# Finding the share of Ga replaced by Al at which GaInN2 (P3m1) reaches a target volume per atom

We want the share of Ga replaced by Al at which GaInN2 (P3m1) has a volume per atom of 13.101 Å³. A tolerance of 0.030 Å³ is allowed. The runs use r2SCAN in the unnamed plane-wave code. Only 0, 33.3, 66.7 and 100 % can be used as settings.

The first run is at 33.3 %. It gives 13.268 Å³.

This is too high. One run does not show which way to go. So a second run is made at 66.7 %. It gives 13.093 Å³.

That is close enough to 13.101 Å³. We stop here.